I looked for the pressure at which the lattice parameter c of CaSn2PbO6 (Amm2) reaches 7.935 Å, within 0.009 Å, by calculating it with SevenNet-l3i5 in SevenNet 0.13.0. Only 0, 2, 4 and 8 GPa can be used as settings.

A first run at 0 GPa results in 8.110 Å.

At this point the result was too high. It is known that pressure usually shortens the lattice parameters, so the next run used 2 GPa and gave 8.061 Å.

A straight line through the last two runs reaches the target at about 7.1 GPa. The nearest available setting is 8 GPa, which gives 7.934 Å.

With 7.934 Å at 8 GPa, the target is met after three runs.